Finding the strain along [11-20] under uniaxial stress that gives GeSn (wurtzite) a chosen volume per atom

The target is a volume per atom of 29.98 Å³ for GeSn (wurtzite), within 0.03 Å³. The setting to vary is the strain along [11-20] under uniaxial stress. Each run uses PBE in the unnamed code. We can run the calculation at -1.6, -0.8, 0, +0.8 and +1.6 %, and at no other setting.

The first run is at +0.8 %. It gives 30.11 Å³.

The value so far is too high. We know that stretching a crystal usually gives it more volume. The next setting is therefore 0 %. It gives 29.98 Å³.

That lies within the tolerance. The search took two runs.